We search for the biaxial strain in the (010) plane that brings the band gap of MgPb2TeSe2 (Imm2) to 1.422 eV within 0.005 eV, using GLLB-SC in GPAW 26.7.0. The structures come from a prior relaxation with PBEsol. Runs are available at -1.5, -0.75, 0, +0.75 and +1.5 % and at no other setting.

The search begins at 0 %, which gives 1.412 eV. Too low so far. Lacking a direction from a single run, we calculate at +1.5 % and obtain 1.492 eV. Because 0 % and +1.5 % give values on either side of the target, we calculate at +0.75 %, between them. It gives 1.435 eV. No available setting meets the tolerance. The neighbouring settings 0 % and +0.75 % bracket the target of 1.422 eV, yet both miss it. Of the two, 0 % comes closest at 1.412 eV. Linear interpolation places the target at about +0.33 %.